Goal: find the strain along [0001] under uniaxial stress at which YScAlN3 (P3m1) has a mean nearest-neighbour distance of 2.224 Å (±0.001 Å). All runs used PET-OMat-S in UPET 0.3.1. Runs are only available at -2, -1, 0, +1 and +2 %.

I started at 0 % and got 2.228 Å.

The value is too high, and since stretching a crystal usually moves its atoms apart, the next run uses -2 %. It gives 2.220 Å.

Drawing a straight line through the last two results gives about -1.0 %. At -1 %, the closest setting, the result is 2.224 Å.

That is close enough, so the search stops after three runs.

Full list of runs, in the order in which they were done:

```
strain (%)  mean nearest-neighbour distance (Å)
0                                         2.228
-2                                        2.220
-1                                        2.224
```